Calculations with r2SCAN+D4 in VASP 6.6.1 are used to find, among 8 crystals that contain gallium, one whose effective hole mass equals 0.775 mₑ within 0.020 mₑ. One candidate is calculated at a time. The geometries used here were obtained from an earlier relaxation with PBEsol.

Each candidate's band gap has already been calculated. The values are given in the table below.

```
candidate	structure	band gap (eV)
Al5GaN6	P3m1	4.02
Al2Ga2AsP3	Pm	1.53
AlGa2BN4	P-42m	3.37
Al2GaInSb4	Pmm2	0.79
GaAlN2	R3m	3.19
AlGa2N3	Imm2	2.95
AlGaIn2O6	R3	2.88
AlGaIn2S6	R3	1.56
```

The choice of candidate is guided by earlier results for crystals that contain gallium: where the band gap is larger, the effective hole mass is mostly larger as well.

Calculated first, GaAlN2 has an effective hole mass of 0.526 mₑ. This result is too low. A crystal with a larger band gap is therefore next. This is Al5GaN6, with a band gap of 4.02 eV. It gives 0.763 mₑ. The result is close enough to 0.775 mₑ, so this is the crystal that was looked for. The search took two runs.